Searching crystals that contain magnesium for a crystal with a target minimum direct gap

The task was to identify, among 12 crystals that contain magnesium, a crystal with a minimum direct gap of 2.630 eV ± 0.100 eV. I calculated candidates one by one using LDA in GPAW.

I start from the volume per atom of the candidates, which earlier calculations have already determined. The values are listed below.

| candidate | volume per atom (Å³) |
|---|---|
| LiMgSb (half-Heusler) | 23.10 |
| MgPbO2 (P4mm) | 16.79 |
| Mg6ZnCdS8 (Cmmm) | 16.97 |
| MgZnS2 (P-4m2) | 20.13 |
| Mg2NbAlO6 (Fm-3m) | 10.51 |
| Mg2HfTiO6 (R3) | 10.47 |
| MgHgTeSe (R3m) | 29.38 |
| NaMgAs (P4/nmm) | 21.79 |
| MgO (P6_3/mmc) | 10.70 |
| MgSiN2 (Pna2_1) | 10.43 |
| Mg2SnO4 (spinel) | 10.88 |
| MgCdTe2 (R3m) | 32.42 |

Among crystals that contain magnesium, earlier results indicate that a larger volume per atom usually comes with a smaller minimum direct gap. This tells me which candidate to try.

My first calculation was for MgSiN2. It gave 4.777 eV. The result is above the target. Next came LiMgSb, with a larger volume per atom of 23.10 Å³, which gave 1.869 eV. The two latest results, joined by a straight line, point to a volume per atom of roughly 19.78 Å³. I chose MgZnS2, whose volume per atom of 20.13 Å³ is closest, and got 2.585 eV. This crystal is the one I was looking for.